The aim is to find the strain along [11-20] under uniaxial stress that brings the mean nearest-neighbour distance of Ti (hcp) to 2.8165 Å, within 0.0010 Å. This is done by a sequence of calculations with PBEsol in VASP 6.6.1. The settings open to calculation are restricted to 0, +1.5, +3 and +4.5 %.

The first run, at +1.5 %, gives 2.8262 Å. The result lies above the target, and one run does not indicate the direction of change. A second run is therefore made at +4.5 %, giving 2.8048 Å. A straight line through the last two runs reaches the target at about +2.9 %. The nearest available setting is +3 %, which gives 2.8169 Å. With this result the target of 2.8165 Å is reached within the tolerance, and the search is ended.